We look for the biaxial strain in the (0001) plane that brings the in-plane stress of Ge3Sn (P6_3mc) to −0.6 GPa, within 0.1 GPa, using MACE-MPA-0 calculations in MACE 0.3.16. We can compute the crystal only at -1, -0.5, +0.5 and +1 %.

A first calculation at +1 % yields 1.1 GPa.

So far the result is too high, and physics points the way: more stretching needs more tensile stress. The search therefore tries −0.5 % and obtains −0.6 GPa. That is within the tolerance, so the search stops here.